## Screening crystals of space group P2_1/c for a target minimum direct gap

This search goes through 12 crystals of space group P2_1/c, one at a time, until one shows a minimum direct gap of 4.2 eV within 0.1 eV. Method: PBE in CP2K 2026.2. Known mean atomic mass of each candidate:

| candidate | mean atomic mass (u) |
|---|---|
| SnPTe3 | 106 |
| Pb2O3 | 92 |
| SnPSe3 | 77 |
| SnPS3 | 49 |
| RbBSe3 | 67 |
| SnPO3 | 40 |
| Sn2O3 | 57 |
| SrSiN2 | 36 |
| LiYO2 | 32 |
| Rb2SrPbBr6 | 95 |
| CaLa2ZrO6 | 51 |
| ZnP2 | 42 |

For crystals of space group P2_1/c, earlier calculations found a smaller minimum direct gap mostly where the mean atomic mass is higher. The next candidate is picked on that basis.

1. A first calculation for RbBSe3 gives 1.5 eV.
2. That is below the target, so the next candidate should have a lower mean atomic mass: LiYO2, whose mean atomic mass is 32 u. It gives 4.2 eV.

That matches the target of 4.2 eV within the tolerance. Search done after two runs.